Which share of Ti replaced by V brings the density of states near the Fermi level of TiCr2 (cubic Laves) to 0.67 states/eV per atom within 0.03 states/eV per atom? PBEsol runs in VASP decide it. The settings are limited to 0, 37.5, 62.5, 75 and 100 %.

At 75 % the result is 1.08 states/eV per atom.

Too high, and the direction is not yet known, so a second run at 62.5 %: 0.99 states/eV per atom.

By a linear estimate the target lies at about 18 %. Next run at 0 %, the nearest setting: 0.66 states/eV per atom.

That meets the target of 0.67 states/eV per atom within tolerance after three runs. Search complete.